We want to find the pressure that brings the maximum zone-centre phonon frequency without LO shift of ScInN2 (R-3m) to 597 cm⁻¹, give or take 1 cm⁻¹, using PBEsol in Quantum ESPRESSO. Runs can be done at 0, 2, 4 and 8 GPa, but not at any setting in between or beyond.

Our starting point is 8 GPa, which gives 611 cm⁻¹.

The value from the first run, taken at one end of the settings, is too high. Settings on one side are all that is left to try. Next comes 4 GPa, giving 597 cm⁻¹. That is close enough to the target of 597 cm⁻¹, so the search ends after two runs.